**A search among crystals of three elements for a prescribed mean nearest-neighbour distance**

The aim is to identify, from 12 crystals of three elements, a crystal whose mean nearest-neighbour distance equals 3.0042 Å with a tolerance of 0.0500 Å. Candidates are calculated one after another with TM in VASP 6.6.1. The candidates and their known values of the mean atomic mass are given in the following table.

```json
[
  {"candidate": "CsCdP", "structure": "P4/nmm", "mean atomic mass (u)": 92.10},
  {"candidate": "TlCuO2", "structure": "P6_3/mmc", "mean atomic mass (u)": 74.98},
  {"candidate": "Sn3PbTe4", "structure": "Pm-3m", "mean atomic mass (u)": 134.22},
  {"candidate": "Cd3PbTe4", "structure": "Pm-3m", "mean atomic mass (u)": 131.85},
  {"candidate": "CaZnTe2", "structure": "P-31m", "mean atomic mass (u)": 90.16},
  {"candidate": "CuScO2", "structure": "P6_3/mmc", "mean atomic mass (u)": 35.12},
  {"candidate": "BaZrO3", "structure": "cubic perovskite", "mean atomic mass (u)": 55.31},
  {"candidate": "Ta5Nb3N8", "structure": "Amm2", "mean atomic mass (u)": 80.97},
  {"candidate": "CeSnO4", "structure": "R-3m", "mean atomic mass (u)": 53.80},
  {"candidate": "ScVO4", "structure": "Cmcm", "mean atomic mass (u)": 26.65},
  {"candidate": "TaMoN2", "structure": "P-6m2", "mean atomic mass (u)": 76.23},
  {"candidate": "Ta2Al3Co", "structure": "R-3m", "mean atomic mass (u)": 83.63}
]
```

Earlier results for crystals of three elements indicate that those with a higher mean atomic mass mostly also have a larger mean nearest-neighbour distance, and this trend guides the choice of candidates.

Ta2Al3Co is calculated first and gives 2.5865 Å. With the value too low, a higher mean atomic mass is sought, and CsCdP (92.10 u) is selected. It returns 2.9813 Å. The result agrees with 3.0042 Å within the tolerance, so this crystal is the one sought.